**Locating, among crystals of space group Cm, a crystal of given transverse speed of sound**

Among 12 crystals of space group Cm, I looked for one with a transverse speed of sound of 3.67 km/s within 0.10 km/s, calculating the transverse speed of sound with PBEsol in the unnamed plane-wave code for one candidate at a time. The mean atomic mass of each candidate is already known and is listed in the table below.

\begin{tabular}{lr}
\hline
candidate & mean atomic mass (u) \\
\hline
W2PN3 & 73.4 \\
CdCu2SiSeS3 & 55.3 \\
Si8SnC3 & 31.6 \\
Sc3AlGaInN6 & 35.9 \\
Al2B4Sb2AsP3 & 42.4 \\
Al3In3SbAs4P & 73.2 \\
NaLi2Sc3N3Cl3 & 26.7 \\
In4AsP3 & 78.4 \\
ZnCd2Hg2S5 & 85.2 \\
Mg2ZnCd3O6 & 45.6 \\
Al6SbAsP4 & 40.2 \\
Sc3Ga2InN6 & 39.4 \\
\hline
\end{tabular}

Within crystals of space group Cm, earlier calculations show that the transverse speed of sound mostly moves against the mean atomic mass, such that a higher mean atomic mass means a lower transverse speed of sound. The search followed this trend.

I began with ZnCd2Hg2S5 and found a transverse speed of sound of 1.79 km/s. Since the result is below the target, the next candidate was CdCu2SiSeS3, with a lower mean atomic mass of 55.3 u. This gave 2.49 km/s. This is too low, so I turned to a crystal with a lower mean atomic mass: Si8SnC3, whose mean atomic mass is 31.6 u. It gave 5.05 km/s. Drawing a straight line through the two most recent points, I expect the target at a mean atomic mass of roughly 44.4 u. I therefore calculated Mg2ZnCd3O6, whose mean atomic mass of 45.6 u is the closest left, and obtained 2.22 km/s. A linear estimate from the last two results places the target near a mean atomic mass of 38.4 u. The nearest remaining candidate is Sc3Ga2InN6, with 39.4 u, which gave 4.30 km/s. A straight line through the last two results puts the target at a mean atomic mass of about 41.3 u. Of the remaining candidates, Al6SbAsP4 comes closest, at 40.2 u, and it gave 3.69 km/s. This agrees with 3.67 km/s within the tolerance, so no further candidates needed to be examined.